**Selecting among crystals that contain barium by their shear modulus**

The question addressed here is which of 12 crystals that contain barium reaches a shear modulus of 12.06 GPa, allowing a deviation of 3.00 GPa. Candidates were calculated singly with SevenNet-l3i5 in SevenNet 0.13.0. The table below gives, for each candidate, the formation energy obtained in earlier calculations.

```
candidate            formation energy (eV/atom)
Ba2SrSn3O9 (P-3m1)                      -2.1789
BaHfAl2O6 (P4/mmm)                      -2.8478
BaSrZr2O6 (Pmn2_1)                      -3.2268
Ba3Zr2SnO9 (Cmmm)                       -2.8953
Ba3Ti2SnO9 (Cmm2)                       -2.7943
Ba3Ti2NbO9 (P-3m1)                      -2.9900
Ba2SrNb3O9 (Cmmm)                       -2.7631
BaCaH4 (Pmn2_1)                         -0.4827
BaHF (half-Heusler)                     -2.1979
BaSr2O3 (P-3m1)                         -2.6334
Ba2SrZr3O9 (P4/mmm)                     -3.2184
Ba2TiPbO6 (Amm2)                        -2.3917
```

In earlier results for crystals that contain barium, crystals with a higher formation energy have mostly shown a lower shear modulus. This observation is used to choose among the candidates.

1. The first candidate is Ba3Zr2SnO9, whose shear modulus comes out as 88.57 GPa.
2. The value lies above the target. BaCaH4, whose formation energy is higher at -0.4827 eV/atom, is therefore calculated next and gives 13.66 GPa.

The result falls within the tolerance, so this crystal is the one that was looked for, and the search ends after two runs.